To find which of 11 films with (001) faces reaches an ionisation energy of 6.766 eV (within 0.070 eV), candidates were run one by one with PBE in VASP.

For each candidate, the mean nearest-neighbour distance is already known from earlier calculations:

```json
[
  {"candidate": "GeSnO4(001)", "crystal structure": "P2_1/c", "film": "9.9 Å", "mean nearest-neighbour distance (Å)": 1.9031},
  {"candidate": "Ag2SO4(001)", "crystal structure": "Fddd", "film": "6.1 Å", "mean nearest-neighbour distance (Å)": 1.7072},
  {"candidate": "GeO2(001)", "crystal structure": "P4_2/mnm", "film": "4.4 Å", "mean nearest-neighbour distance (Å)": 1.7954},
  {"candidate": "HfCdO3(001)", "crystal structure": "C2/m", "film": "7.1 Å", "mean nearest-neighbour distance (Å)": 2.0479},
  {"candidate": "MgC2(001)", "crystal structure": "I4/mmm", "film": "11.3 Å", "mean nearest-neighbour distance (Å)": 1.5710},
  {"candidate": "TlCl(001)", "crystal structure": "rock salt", "film": "9.8 Å", "mean nearest-neighbour distance (Å)": 3.1811},
  {"candidate": "TiWO4(001)", "crystal structure": "P2/c", "film": "4.9 Å", "mean nearest-neighbour distance (Å)": 1.8804},
  {"candidate": "Nb3N5(001)", "crystal structure": "Cmcm", "film": "5.2 Å", "mean nearest-neighbour distance (Å)": 1.9355},
  {"candidate": "La2SO6(001)", "crystal structure": "C2/c", "film": "4.0 Å", "mean nearest-neighbour distance (Å)": 1.8140},
  {"candidate": "MgO(001)", "crystal structure": "rock salt", "film": "10.6 Å", "mean nearest-neighbour distance (Å)": 2.1159},
  {"candidate": "Mg2TeS(001)", "crystal structure": "–", "film": "12 Å, S at the surface", "mean nearest-neighbour distance (Å)": 2.6220}
]
```

Earlier results for films with (001) faces show that those with a larger mean nearest-neighbour distance mostly have a lower ionisation energy. This guides the choice of candidates. A first calculation for Ag2SO4(001) returns 6.480 eV. With the result too low, the search moves to MgC2(001), whose mean nearest-neighbour distance is 1.5710 Å, a smaller value. It yields 6.771 eV. Since this crystal fits, the search stops after two runs.